The target is a minimum direct gap of 2.09 eV ± 0.04 eV for MgZnHgTe3 (P3m1). The thickness of a film with (11-20) faces is varied and each setting is evaluated with PBEsol in the unnamed plane-wave code. Calculations are available only at the following settings: 4.5, 6.7, 9 and 11.2 Å.

The first run, at 9 Å, gives 1.42 eV. The result is below the target. A single run does not indicate the direction, so 6.7 Å is tested next, giving 1.52 eV. The step went the right way but fell short. A run further on, at 4.5 Å, yields 2.06 eV. This lies within the tolerance, and the search ends.